Finding the shear strain between [100] and [001] that gives AlGa2N3 (I-4m2) the wanted band gap

The question is at which shear strain between [100] and [001] the band gap of AlGa2N3 (I-4m2) reaches 3.61 eV, within 0.01 eV. I answer it with TASK calculations in GPAW. I did not relax the structures in this step. They had been relaxed with PBEsol beforehand. I can run the calculation at 0, +1.5, +3 and +4.5 % and at no other setting.

A first calculation at 0 % yields 3.71 eV. The first run was at the end of the setting range, and its value was too high. With only one direction left, I moved to +1.5 %, which gave 3.68 eV.

A straight line through the last two runs reaches the target at about +5.0 %. The nearest available setting is +4.5 %, which gives 3.53 eV. From the last two runs, a linear estimate points to about +2.9 %, so I chose +3 % as the nearest available setting. It gives 3.61 eV. This value is acceptable, and I stopped the search.